Among 14 crystals of space group Cmmm, one with a maximum zone-centre phonon frequency without LO shift within 20.0 cm⁻¹ of 239.9 cm⁻¹ is sought. Calculations are performed with PBEsol in the unnamed plane-wave code for a single candidate at a time. For each candidate, the volume per atom is available from earlier calculations. The values are as follows.

| candidate | volume per atom (Å³) |
|---|---|
| Hf2TaN | 15.86 |
| TiSiC | 11.53 |
| Li2CdCo6Si3 | 11.20 |
| TiAl5Ru6 | 13.34 |
| NbNF | 12.55 |
| V5Al | 13.29 |
| HfTi2N | 14.47 |
| Nb3Cu | 16.06 |
| BiVO4 | 12.66 |
| AlW | 15.07 |
| V5Ir | 12.99 |
| Hf2TiC3 | 11.52 |
| Al3PtRu2 | 13.39 |
| SnSiO4 | 9.93 |

The choice of candidates is guided by earlier results for crystals of space group Cmmm, in which a larger volume per atom mostly accompanies a lower maximum zone-centre phonon frequency without LO shift.

The first calculation, for AlW, gives 356.1 cm⁻¹. Since the result is too high, the search moves to a larger volume per atom. The candidate Nb3Cu, whose volume per atom is 16.06 Å³, gives 231.7 cm⁻¹. The search among the crystals is therefore complete, with this crystal meeting the target of 239.9 cm⁻¹.